Which of 12 crystals of three elements has a minimum direct gap of 3.929 eV within 0.100 eV is determined by PBE calculations in VASP, one candidate at a time. The underlying structures come from a prior relaxation with PBEsol. Known values of the mean atomic mass for the candidates:

```json
[
  {"candidate": "Sc5In2N7", "structure": "C2/m", "mean atomic mass (u)": 39.46},
  {"candidate": "Zr5SiN8", "structure": "I-4", "mean atomic mass (u)": 42.59},
  {"candidate": "CdSnO3", "structure": "R-3", "mean atomic mass (u)": 55.82},
  {"candidate": "ZnPb6Te7", "structure": "R-3m", "mean atomic mass (u)": 157.27},
  {"candidate": "K2SnBr6", "structure": "Fm-3m", "mean atomic mass (u)": 75.15},
  {"candidate": "La2MgO4", "structure": "I4/mmm", "mean atomic mass (u)": 52.30},
  {"candidate": "Rb5PI2", "structure": "P4/mmm", "mean atomic mass (u)": 89.01},
  {"candidate": "ZrSiC2", "structure": "Cm", "mean atomic mass (u)": 35.83},
  {"candidate": "Si3CO8", "structure": "R3m", "mean atomic mass (u)": 18.69},
  {"candidate": "Mg3H2Cl4", "structure": "I4/mmm", "mean atomic mass (u)": 24.08},
  {"candidate": "Al5B3N8", "structure": "Pm", "mean atomic mass (u)": 17.46},
  {"candidate": "W3SeO12", "structure": "Pmm2", "mean atomic mass (u)": 51.40}
]
```

Earlier results for crystals of three elements show that those with a higher mean atomic mass mostly have a smaller minimum direct gap, which guides the choice.

We start with Zr5SiN8, which gives 1.645 eV.

Too low, so we move to a lower mean atomic mass: Al5B3N8, with 17.46 u, gives 3.856 eV.

This crystal satisfies the target within tolerance and is the one sought.